Of 10 crystals that contain tantalum, the one whose volume per atom equals 11.87 Å³ to within 0.20 Å³ is to be identified. Calculations are done singly, with MACE-MPA-0 using MACE.

The mean atomic mass is already known for every candidate and is listed below.

| candidate | structure | mean atomic mass (u) |
|---|---|---|
| NaLiTa2O6 | R32 | 49 |
| TaCu | R-3m | 122 |
| TiTaNbC3 | P3m1 | 60 |
| LiTa2AgO6 | R32 | 57 |
| HfTa2C3 | Immm | 96 |
| ScTaNbAlO8 | P2 | 39 |
| Ta2Co3Ag | R-3m | 108 |
| TaFe3 | Fm-3m | 87 |
| TaAlAgIr | F-43m | 127 |
| HfTaO4 | Cmmm | 71 |

Previous results for crystals that contain tantalum point to a common tendency, namely that a higher mean atomic mass mostly accompanies a larger volume per atom. This informs the choice.

1. The first calculation, for TaAlAgIr, yielded 16.16 Å³.
2. The result exceeds the target. The next candidate is therefore NaLiTa2O6, whose mean atomic mass is lower at 49 u. Its result was 11.63 Å³.
3. A linear estimate from the last two results placed the target at a mean atomic mass of about 53 u. The nearest candidate left was LiTa2AgO6 (57 u), which gave 11.80 Å³.

LiTa2AgO6 gives 11.80 Å³, which satisfies the target of 11.87 Å³. This concludes the search, which required three runs.